The search determines the strain along [001] under uniaxial stress at which the mean nearest-neighbour distance of Al2InBN4 (P-42m) reaches 1.776 Å to within 0.001 Å, using PET-MAD-S 1.6 calculations in UPET. The computed data cover only the settings -2, -1, 0, +1 and +2 %.

The search starts at 0 %, with 1.774 Å.

The value so far is too low. Since stretching a crystal usually moves its atoms apart, the next run uses +1 %, which gives 1.776 Å. This is within the tolerance of the target, and the search ends.